Crystals of space group R-3m with a specified refractive index

Among 9 crystals of space group R-3m, a crystal is sought whose refractive index is 1.54 ± 0.03. Candidates are calculated one by one with PBEsol in Quantum ESPRESSO 7.5.

Known band gap of the candidates (earlier calculations):

```
candidate  band gap (eV)
Li9P2N               0.9
LiN3                 3.6
KN3                  4.3
Li4NCl               1.7
Cs2O                 1.0
NaN3                 4.0
BaCaF4               6.4
RbScO2               3.3
MgGeN2               2.4
```

For crystals of space group R-3m, earlier results indicate that the refractive index is mostly lower where the band gap is larger. The search uses this as a guide.

1. Calculation begins with LiN3, which gives 1.68.
2. The result exceeds the target. The next candidate has a larger band gap: NaN3 (4.0 eV), giving 1.53.

With this result the crystal matches the target of 1.54 within the tolerance, and the search stops.